This search looks for the biaxial strain in the (11-20) plane at which the volume per atom of SiC (P6_3mc) comes to 10.650 Å³, within 0.030 Å³. Each run uses PBEsol in VASP 6.6.1. Only the values -1.6, -0.8, 0, +0.8 and +1.6 % can be sampled in the calculations.

The first run, at 0 %, gives 10.351 Å³. The value is too low at this point. We moved to +0.8 %, since stretching a crystal usually gives it more volume. The new value is 10.490 Å³.

The last two runs, joined by a straight line, point to about +1.72 %. At +1.6 %, the nearest available setting, the result is 10.632 Å³. This result lies close enough to the target of 10.650 Å³. The search stops after three runs.